**GaCu6Sb (Pmm2): adjusting shear strain between [001] and [100] to reach a set mean nearest-neighbour distance**

To find the shear strain between [001] and [100] at which the mean nearest-neighbour distance of GaCu6Sb (Pmm2) comes to 2.559 Å within 0.002 Å, we ran PET-OMat-S calculations in UPET. Calculations could be set up at 0, +2.25, +4.5 and +6.75 % and at no other settings.

The first run, at 0 %, gave 2.600 Å.

After the first run at the end of the range gave too high a value, the only settings left were on one side of it. We ran +2.25 % next. The result was 2.589 Å.

The last two runs, joined by a straight line, pointed to about +8.4 %. The next run was at +6.75 %, the nearest available setting, and gave 2.558 Å.

This was within the tolerance, so the search ended after three runs.

Below, the runs described so far are listed in the order they were carried out.

| strain (%) | mean nearest-neighbour distance (Å) |
|---|---|
| 0 | 2.600 |
| 2.25 | 2.589 |
| 6.75 | 2.558 |